We have 13 crystals of two elements and want one whose Debye temperature is 390.73 K, plus or minus 6.00 K. One candidate at a time, we calculate it with EAM in LAMMPS.

So before starting, here is the mean nearest-neighbour distance of each candidate, as found in earlier calculations.

```
candidate           mean nearest-neighbour distance (Å)
CoCu (R-3m)                                      2.5231
PtMo3 (Pm-3n)                                    2.5961
Co2Ag3 (R-3m)                                    2.7076
NiPt3 (Cu3Au type)                               2.6971
FeW3 (Fm-3m)                                     2.6838
TaW3 (P2/m)                                      2.7400
CoCu2 (I4/mmm)                                   2.5307
Co3Pd (C2/m)                                     2.5366
MgZr3 (Cu3Au type)                               3.1696
AgPt (NiAs type)                                 2.7398
Al5Cu (Pmmn)                                     2.6853
Al5Ni (P4/mmm)                                   2.7587
Au3Pd5 (I4/mmm)                                  2.8002
```

For crystals of two elements, the mean nearest-neighbour distance and the Debye temperature have mostly moved in opposite directions in earlier results: a larger mean nearest-neighbour distance, a lower Debye temperature. That tells us where to look next.

Let's begin with Au3Pd5. Its Debye temperature is 218.22 K. The value is below the target, so we move to CoCu, with its smaller mean nearest-neighbour distance of 2.5231 Å. It gives 387.26 K. The result for CoCu is 387.26 K, which meets the target after two runs altogether.